The aim was to find the pressure at which the mean nearest-neighbour distance of AlBiO3 (cubic perovskite) reached 2.020 Å, within 0.002 Å. Calculations with PET-OMat-S+D3(BJ) in UPET were used. Runs were possible only at 0, 2.5, 5 and 10 GPa.

The first run, at 0 GPa, gave 2.037 Å.

The last value came out too high. As pressure usually brings the atoms closer together, the appropriate side was clear, and 5 GPa produced 2.020 Å. This was close enough to 2.020 Å to end the search. In total it took two runs.